## Search among crystals that contain phosphorus for a chosen minimum direct gap

The aim is to find, among 11 crystals that contain phosphorus, a crystal whose minimum direct gap is 0.5 eV to within 0.1 eV. The minimum direct gap was computed with PBEsol in VASP 6.6.1, one candidate at a time.

We list below the mean atomic mass of all candidates, which is known beforehand.

```
candidate             mean atomic mass (u)
B6Sb5P (P31m)                         58.7
Na2CuPS4 (I-4)                        33.6
CaSiAsP (I2_12_12_1)                  43.5
SnPI (Cm)                             92.2
Li3P (P6/mmm)                         12.9
Ga6Sb2As3P (P1)                       76.5
Al4AsP3 (R3m)                         34.5
B2AsP (P3m1)                          31.9
GaIn3P4 (Amm2)                        67.3
AlGa4As2P3 (Cm)                       54.9
Al2In2AsP3 (Pmm2)                     56.4
```

Among crystals that contain phosphorus, a higher mean atomic mass mostly goes with a smaller minimum direct gap, according to earlier results. This guides which candidate to try next.

The search begins with Al4AsP3. Its minimum direct gap is 2.1 eV.

This is above the target, so we turned to SnPI, whose mean atomic mass of 92.2 u is higher. Its result is 0.5 eV.

This crystal satisfies the target of 0.5 eV, which ends the search.